### Searching crystals that contain gallium for a given formation energy

We search 11 crystals that contain gallium for a formation energy of −1.120 eV/atom, allowing 0.040 eV/atom. The candidates are calculated one after another with LDA, using SIESTA. Earlier calculations give the volume per atom of each candidate, as listed in the table below.

```
candidate   structure  volume per atom (Å³)
Al2GaInN4          Cm                 11.67
Ga5As4P           R3m                 22.00
Ga4InSb5           Cm                 29.23
Ga3InAsN3        P3m1                 14.67
Ga3InSe3S        P3m1                 23.96
Ga3Pb2S2         R-3m                 21.53
GaInSbAs         P3m1                 28.16
GaB4PN4           R3m                  7.91
Ga4InSb3P2       Imm2                 25.65
GaAg2BiO4       P-3m1                 14.31
AlGaSbP            Pm                 24.01
```

The choice is guided by earlier results for crystals that contain gallium, in which a larger volume per atom mostly comes with a higher formation energy.

1. We begin with Ga4InSb5. Its formation energy comes out as −0.111 eV/atom.
2. Too high. A smaller volume per atom should help, so the next candidate is Al2GaInN4, with a volume per atom of 11.67 Å³. It gives −1.255 eV/atom.
3. The linear estimate from the last two results is a volume per atom of about 13.74 Å³. Of the crystals left, GaAg2BiO4, at 14.31 Å³, is nearest, and it gives −1.112 eV/atom.

No further crystals need to be checked, since this one is within the tolerance of the target.